Which of 11 crystals that contain scandium has a band gap of 3.35 eV, within 0.10 eV? The band gap is calculated with r2SCAN in GPAW, one candidate at a time.

The table below lists the mean nearest-neighbour distance of each candidate from earlier calculations.

| candidate | mean nearest-neighbour distance (Å) |
|---|---|
| ScGaAg2 (Heusler) | 2.83 |
| ScCuSn (half-Heusler) | 2.69 |
| ScAlO3 (P4/mbm) | 1.92 |
| LaScO3 (cubic perovskite) | 2.19 |
| Sc3SnC (Pm-3m) | 2.45 |
| ScIr3 (Cu3Au type) | 2.77 |
| ScP (rock salt) | 2.66 |
| ScNbSi2O8 (I-4m2) | 1.70 |
| Sc2InBN4 (P3m1) | 1.90 |
| LiScRhSb (F-43m) | 2.78 |
| NaScO2 (R-3m) | 2.21 |

Among crystals that contain scandium, a larger mean nearest-neighbour distance has mostly gone with a smaller band gap in earlier results, and the search uses this as a guide.

A first calculation for ScAlO3 gives 2.61 eV. Being below the target, this calls for a smaller mean nearest-neighbour distance. ScNbSi2O8, at 1.70 Å, gives 3.38 eV. This crystal satisfies the tolerance and is the one looked for, and the search concludes after two runs.